**Finding the biaxial strain in the (0001) plane that gives HfSnSe2S2 (P3m1) the wanted minimum direct gap**

At which biaxial strain in the (0001) plane does HfSnSe2S2 (P3m1) have a minimum direct gap of 1.738 eV? We accept a deviation of 0.030 eV. The calculations use GLLB-SC in GPAW 26.7.0. Structure relaxation was a separate step. It used another method, PBE+D3(BJ). You can run the calculation at -4.5, -3, -1.5 and 0 %, but at no other setting.

The search starts at −4.5 %, with a result of 1.477 eV. The first setting was at the edge of the range. Its result is too low. The remaining settings all lie on one side of it. Next comes −1.5 %, which gives 1.899 eV. A straight line through the last two runs reaches the target at about −2.6 %. The nearest available setting is −3 %. It gives 1.718 eV. We are close enough to 1.738 eV now, so we stop. In total we made three runs.